## Finding the strain along [0001] under uniaxial stress that gives GaInAsN (R3m) a chosen density

This search uses PBE in SIESTA to find the strain along [0001] under uniaxial stress at which GaInAsN (R3m) reaches a density of 5.610 g/cm³ within 0.006 g/cm³. Keep in mind that the search is limited to the settings -2, -1, 0, +1 and +2 %, because runs can only be carried out at these.

The first run, at 0 %, gives 5.639 g/cm³. The result so far is too high. Since stretching a crystal usually lowers its density, the next setting should lie on the side that corrects this, so we ran +2 %, which gave 5.575 g/cm³. Drawing a straight line through the last two results, we expect the target near +0.9 %. We take the closest setting we can, +1 %, and get 5.606 g/cm³. This meets the target within the tolerance, and the search stops here. All together, three runs were made.